### Finding the share of Ga replaced by Si that gives Ga4In2Se3S3 (Cm) the wanted lattice parameter b

This search looks for the share of Ga replaced by Si at which the lattice parameter b of Ga4In2Se3S3 (Cm) hits 3.9371 Å to within 0.0100 Å, using r2SCAN+D3(BJ) as implemented in VASP. Runs are possible only at 0, 8.33, 12.5 and 25 %.

Our first setting is 12.5 %. It gives 3.7891 Å. That is too low, and a single run does not tell us which way to go, so we make a second run at 8.33 %. It gives 3.7668 Å.

The value moved away from the target, so we switch sides and run at 25 %. The result is 3.9371 Å. The result lies within the tolerance, and we stop the search at this point.